In this part we want to find which of 12 crystals that contain lithium has a density of 4.3 g/cm³, within 0.2 g/cm³. The density is calculated for one candidate at a time with PBE in GPAW 26.7.0. The known mean atomic mass values of the candidates are these:

```
candidate   structure  mean atomic mass (u)
Li3AgCl4        Pm-3m                  33.8
Li3PSeS3           Cm                  28.4
LiRh          WC type                  54.9
Li2Mg          I4/mmm                  12.7
Li2Be2TeC        P4mm                  28.6
NaLiSc2Te4     P4/mmm                  78.8
Li2InPb        P4/mmm                  84.0
Li2ZnAg4Pb       R-3m                  89.7
LiCu5          P6/mmm                  54.1
LiVS2           P-3m1                  30.5
NaLiAl2S4        P3m1                  26.5
Li2AlInI6       Fm-3m                  91.7
```

Our choice was guided by earlier results for crystals that contain lithium, where those with a higher mean atomic mass mostly also have a higher density.

For Li2ZnAg4Pb, our first candidate, we get a density of 8.3 g/cm³. The result is too high. Li3AgCl4, with a mean atomic mass of 33.8 u, is a candidate with a lower mean atomic mass, and it gives 2.9 g/cm³. From a straight line through the last two results, the target lies at a mean atomic mass of about 48.3 u. The nearest candidate left is LiCu5, with 54.1 u, giving 6.3 g/cm³. So the search stops here. To reach the target of 4.3 g/cm³, the mean atomic mass would need to lie between 33.8 u and 54.1 u, judging from our results and the rule behind the search. None of the untried candidates has a mean atomic mass in that window. The nearest result came from Li3AgCl4, at 2.9 g/cm³.